### Looking through crystals of space group P4/mmm for a given electronic permittivity

The question is which of 9 crystals of space group P4/mmm has an electronic permittivity of 4.85, within 0.07. We calculate the electronic permittivity with LDA in Quantum ESPRESSO 7.5, one candidate at a time. The structures weren't relaxed again. They had been relaxed with PBEsol before.

From earlier calculations, we already know the band gap of each candidate:

| candidate | band gap (eV) |
|---|---|
| RbN3 | 3.6 |
| K2PdCl4 | 1.5 |
| MgZnO2 | 1.6 |
| K2ICl | 4.0 |
| CsN3 | 3.6 |
| NaAgCl2 | 1.0 |
| Mg3ZnO4 | 2.6 |
| K2PdF4 | 1.3 |
| NaAgBr2 | 0.7 |

We can lean on what is known for crystals of space group P4/mmm. There, those with a larger band gap have mostly shown a lower electronic permittivity, and this guides the choice.

So we try K2PdCl4 first, and the electronic permittivity is 2.86. Too low. We go to a smaller band gap and take NaAgBr2, whose band gap is 0.7 eV. That gives 4.84. This result falls within the tolerance, which makes this crystal the one being looked for.